## Finding the biaxial strain in the (001) plane that gives Hf2N2O (C2/m) a target in-plane stress

For Hf2N2O (C2/m), the biaxial strain in the (001) plane is varied until the in-plane stress comes to 6.232 GPa within 0.700 GPa. Runs use UPET 0.3.1 with PET-OMat-S+D3(BJ). Runs are possible only at -2, -1, +1 and +2 %.

The first run, at -1 %, gives -4.365 GPa.

The value is too low, and more stretching needs more tensile stress. The next setting is therefore +2 %, with a result of 7.513 GPa.

The target is bracketed by -1 % and +2 %. A run at +1 %, in between, gives 3.907 GPa.

No setting meets the tolerance. +1 % and +2 % are neighbours whose results bracket 6.232 GPa, and the closer of the two is +2 % at 7.513 GPa. Linear interpolation places the target near +1.6 %.